This search looks for the biaxial strain in the (100) plane at which the density of Zr2NiPtSi4 (Pm) comes to 7.38 g/cm³, within 0.02 g/cm³. Each run uses PBEsol in VASP. Only the values -1.5, 0, +1.5 and +3 % can be sampled in the calculations.

A first run at +3 % yields 7.11 g/cm³. The value so far is too low. We know that stretching a crystal usually lowers its density. The next run therefore used +1.5 %. It gave 7.22 g/cm³.

A straight line through the last two runs reaches the target at about -0.7 %. The nearest available setting is 0 %, which gives 7.34 g/cm³. The last change helped but fell short. At -1.5 %, further along, the result is 7.45 g/cm³. None of the available settings fits. The target of 7.38 g/cm³ lies between the results of the neighbouring settings -1.5 % and 0 %. Neither is close enough. The best is 0 %, which gives 7.34 g/cm³. By a straight line, the target would be reached at about -0.5 %.